Screening crystals that contain oxygen for a target density

Among 11 crystals that contain oxygen, the search is for one with a density of 1.85 g/cm³ within 0.20 g/cm³, using SevenNet-l3i5 calculations in SevenNet, one candidate at a time. Known in advance, the mean atomic mass of the candidates is shown below.

```
candidate,structure,mean atomic mass (u)
Ba2SrHf4PbO12,I4/mmm,73.8
TiSi3O8,Fmm2,21.7
Ti3VO8,Immm,26.9
LiAu7O4,C2/m,120.8
ZrHfGe2O8,I-4,45.2
La2CrNiO6,R-3,48.5
Li2GaInO4,C222_1,32.8
Rb3Ta2NbO9,P-3m1,57.0
ZrSiGe2O6,Amm2,36.1
NbSnPb2O6,P4/mmm,72.2
Ba2NbBiO6,P4/mmm,67.3
```

Among crystals that contain oxygen, a higher mean atomic mass has mostly gone with a higher density in earlier results. The choice of candidates follows this trend.

First in line is Ba2SrHf4PbO12, whose density is 8.41 g/cm³.

The value lies above the target, so the search turns to a lower mean atomic mass and takes TiSi3O8, at 21.7 u. This gives 1.83 g/cm³.

That value lies close enough to 1.85 g/cm³, and this crystal ends the search after two runs.